## A target ionisation energy among films that contain oxygen

The aim is to find, among 11 films that contain oxygen, one with an ionisation energy of 6.1 eV, within 0.1 eV. Candidates are calculated one after another with vdW-DF-C09 in SIESTA. The crystal structures were relaxed beforehand with PBEsol.

The band gap of each candidate is known from earlier calculations:

```
candidate,crystal structure,film,band gap (eV)
TiO2(001),I4_1/amd,12.0 Å,1.37
BaZnO2(10-10),P3_121,17.0 Å,2.04
Li4TaAlO6(010),Amm2,15.5 Å,3.14
In2O3(100),Pbcn,8.0 Å,1.21
Al2O3(0001),R-3c,6.5 Å,5.20
V2CdO6(010),C2/m,3.5 Å,2.48
YNbO4(100),P2_1,10.2 Å,2.65
SrZnO2(001),Pnma,16.9 Å,2.04
AlInCu2O4(010),C2/m,7.6 Å,0.33
LiIO3(10-10),P6_3,4.7 Å,4.31
HfO2(001),Pbca,5.0 Å,3.21
```

In films that contain oxygen, as earlier results show, the ionisation energy mostly rises with the band gap: a larger band gap goes with a higher ionisation energy. This guides the search.

First comes In2O3(100), with an ionisation energy of 5.9 eV. The value lies below the target, so the next candidate needs a larger band gap. TiO2(001), with 1.37 eV, gives 6.1 eV. That matches the target of 6.1 eV, so this is the crystal sought. The search stops here.